At which pressure does the mean nearest-neighbour distance of CoSi (P2_13) reach 2.311 Å, within 0.001 Å? Calculations with PBE in Quantum ESPRESSO 7.5 answer this. The choice of setting is limited to 0, 2, 4, 6 and 8 GPa.

The first run is at 0 GPa. It gives 2.316 Å.

The current value is too high. Physics tells us that pressure usually brings the atoms closer together. This points to 4 GPa, which gives 2.306 Å.

From the last two runs, a straight line puts the target at about 2.0 GPa. The nearest setting is 2 GPa. There we get 2.311 Å.

This is within the tolerance. The search ends.